The question here is which of 13 crystals that contain carbon has a maximum zone-centre phonon frequency without LO shift of 1876.9 cm⁻¹, within 50.0 cm⁻¹. The maximum zone-centre phonon frequency without LO shift was calculated with PET-OMAD-S in UPET 0.3.1, for one candidate at a time. From earlier calculations, the mean nearest-neighbour distance of each candidate is known. We list these values here.

| candidate | structure | mean nearest-neighbour distance (Å) |
|---|---|---|
| TaNb3C4 | P-6m2 | 2.13 |
| SrC2 | P-1 | 1.76 |
| Zr2VCN2 | I4mm | 2.12 |
| Zr2Ti2CN3 | R3m | 2.18 |
| SiGe3C2 | P6_3/mmc | 2.23 |
| TaGaC2 | P6_3mc | 2.02 |
| NbMo3SiC3 | Immm | 2.17 |
| Cd3Pb3B2C2 | P-6m2 | 2.38 |
| HfTi3C4 | P-43m | 2.05 |
| ZrSi3Ge2C2 | Cmm2 | 2.05 |
| TaNb2WC2 | P3m1 | 2.16 |
| HfTa2NbC4 | P2/m | 2.23 |
| AuCSN | R3m | 1.52 |

Among crystals that contain carbon, a larger mean nearest-neighbour distance mostly goes with a lower maximum zone-centre phonon frequency without LO shift, according to earlier results. This guides which candidate to try next.

For the first candidate, Cd3Pb3B2C2, the calculation yields a maximum zone-centre phonon frequency without LO shift of 491.0 cm⁻¹.

This is too low, so the next candidate should have a smaller mean nearest-neighbour distance. We chose TaGaC2, with a mean nearest-neighbour distance of 2.02 Å, which gives 805.9 cm⁻¹.

The result falls short of the target, which points to a crystal with a smaller mean nearest-neighbour distance. For AuCSN, with 1.52 Å, the value is 2165.3 cm⁻¹.

This is too high, so the next candidate should have a larger mean nearest-neighbour distance. We chose SrC2, with a mean nearest-neighbour distance of 1.76 Å, which gives 1865.1 cm⁻¹.

With this result, the crystal is identified after four runs.